**Which of the crystals that contain hafnium reaches a target formation energy**

The aim is to find, among 12 crystals that contain hafnium, a crystal with a formation energy of -1.70 eV/atom within 0.09 eV/atom. Candidates are calculated one after another with PBE in CP2K 2026.2. For each candidate, the mean nearest-neighbour distance is already available from earlier calculations.

```
candidate  structure  mean nearest-neighbour distance (Å)
HfGe       NiAs type                               2.7634
HfTiN2          Pmmn                               2.1844
HfNb3S8         Cmmm                               2.4288
Zr2HfSnO8       C222                               2.0750
Hf2TiSi6        C222                               2.6224
HfTaSiGe        Pmmm                               2.6629
HfTaGaCo3      P-6m2                               2.5270
ZrHfS4        P4/mmm                               2.6936
HfSn3O8         C2/m                               2.0915
HfCdO3            Cm                               2.0991
HfRu2Ge       P4/mmm                               2.7067
HfVMo2          P2/m                               2.6797
```

The choice here is guided by earlier results for crystals that contain hafnium: a larger mean nearest-neighbour distance mostly comes with a higher formation energy.

The first candidate is HfTaGaCo3, and its formation energy comes out as -0.32 eV/atom. The result lies above the target. The next candidate therefore has a smaller mean nearest-neighbour distance: HfCdO3, at 2.0991 Å, which gives -2.47 eV/atom. A linear estimate from the last two results places the target near a mean nearest-neighbour distance of 2.2523 Å. The closest remaining candidate is HfTiN2 (2.1844 Å), which yields -1.74 eV/atom. This crystal is the one that was looked for, and the search ends here.